The c-axis Drude plasma energy of Ru (hcp) is to reach 9.748 eV within 0.010 eV. The pressure needed is found by calculations with PBEsol in the unnamed code. Runs are possible only at 0, 2.5, 5, 7.5 and 10 GPa.

The first run, at 10 GPa, gives 9.838 eV.

With the value from the extreme setting too high, the search moves inward to 5 GPa, which gives 9.718 eV.

The target lies between the results at 5 GPa and 10 GPa, so next 7.5 GPa: 9.780 eV.

The available settings cannot reach 9.748 eV within tolerance. It falls between the results for the neighbours 5 GPa and 7.5 GPa, of which 5 GPa is nearer at 9.718 eV. Linear interpolation suggests a setting of about 6.2 GPa.